# Step by step: choosing the biaxial strain in the (0001) plane for a wanted minimum direct gap in Si3GeO8 (P321)

The task: find the biaxial strain in the (0001) plane at which Si3GeO8 (P321) has a minimum direct gap of 4.604 eV, give or take 0.006 eV. Calculations with PBE, run in Quantum ESPRESSO, will answer it. These calculations start from structures that had already been relaxed with PBEsol. Before you choose, check which settings are available. The calculations exist only for -2, -1, 0, +1 and +2 %.

As a first run, we take -2 %. This gives 4.648 eV. With the first run at the end of the range and its value too high, the settings on one side are all that is left. The run with -1 % gives 4.628 eV.

Next, we draw a straight line through the last two points. It meets the target near +0.2 %, so we run at 0 %, the closest setting, and get 4.601 eV. That is within the tolerance of the target, so the search is finished.